### Se (P3_121): biaxial strain in the plane normal to [001] required for a given minimum direct gap

Calculations with PBE in the unnamed code are used to find the biaxial strain in the plane normal to [001] at which the minimum direct gap of Se (P3_121) equals 1.20 eV to within 0.01 eV. The search is confined to -3.23, -0.57, 0 and +0.95 %, since runs are possible at these settings only.

Starting at 0 %, the result is 1.23 eV. Above target. A run at -3.23 % is added to determine the direction and returns 1.02 eV.

The last two runs, joined by a straight line, point to roughly -0.46 %. Run at -0.57 %: 1.20 eV. That meets the target of 1.20 eV within the set tolerance, so no further runs are needed.